# Screening films that contain magnesium for a target surface energy

Which of 9 films that contain magnesium has a surface energy of 0.261 J/m², within 0.050 J/m²? The surface energy is calculated for one candidate at a time, with r2SCAN in the unnamed code.

Earlier calculations give the mean nearest-neighbour distance of each candidate. The table lists these values.

```
candidate	crystal structure	film	mean nearest-neighbour distance (Å)
Mg3Zn2O5(100)	C2/m	17.3 Å	2.027
Mg6Se5S(010)	C2/m	11.5 Å	2.590
MgHgTe2(110)	I-42d	6.8 Å	2.759
Mg4VO5(001)	I4/m	6.4 Å	2.089
MgZn2O3(110)	Cmc2_1	9.7 Å	1.913
MgSiO3(11-20)	R-3	9.4 Å	1.774
Mg2Zn3TeSe4(11-20)	R3m	8.2 Å	2.463
MgCd5SeS5(10-10)	P31m	18.6 Å	2.496
MgO(11-20)	wurtzite	5.0 Å	1.918
```

Earlier results for films that contain magnesium show a trend. Those with a larger mean nearest-neighbour distance mostly have a lower surface energy. We use this to guide the choice.

We start with MgCd5SeS5(10-10), which gives 0.428 J/m². This is too high, so the next candidate has a larger mean nearest-neighbour distance: Mg6Se5S(010), with 2.590 Å. It gives 0.777 J/m². This goes against the rule of thumb. Mg6Se5S(010) moved the result away from the target, so other factors besides the mean nearest-neighbour distance matter. The search continues. Since the value is too high, we move to a larger mean nearest-neighbour distance. The candidate is MgHgTe2(110) (2.759 Å), which gives 0.278 J/m². The result is close enough to the target of 0.261 J/m². This crystal is the answer, found after three runs.